### Matching a required density within a set of crystals of space group Pm-3m

The aim is to find, among 14 crystals of space group Pm-3m, one with a density of 3.68 g/cm³ to within 0.20 g/cm³. I compute the density for one candidate at a time using TPSS in VASP 6.6.1. The mean atomic mass is already known for every candidate and is listed below.

| candidate | mean atomic mass (u) |
|---|---|
| Pb4SeS3 | 125 |
| S | 32 |
| Hf4CN3 | 96 |
| Ca3TeC | 52 |
| YC6 | 23 |
| Ti3AlB | 36 |
| Ca3SnO | 51 |
| HfIn3N4 | 72 |
| SrCa3O4 | 34 |
| Sc4CN3 | 29 |
| Pb4Se3S | 137 |
| Ge | 73 |
| TaNb3C4 | 63 |
| Zr4CN3 | 52 |

For crystals of space group Pm-3m, earlier results indicate that the density is mostly higher where the mean atomic mass is higher. This guides my choice.

I begin with Ti3AlB and find a density of 3.92 g/cm³.

The value lies above the target, so I select S, with a lower mean atomic mass of 32 u. I find 3.06 g/cm³.

The value lies below the target, so I select SrCa3O4, with a higher mean atomic mass of 34 u. I find 3.79 g/cm³.

I therefore take this crystal as the one I was looking for, since its result meets the target within the tolerance. In total I made three runs.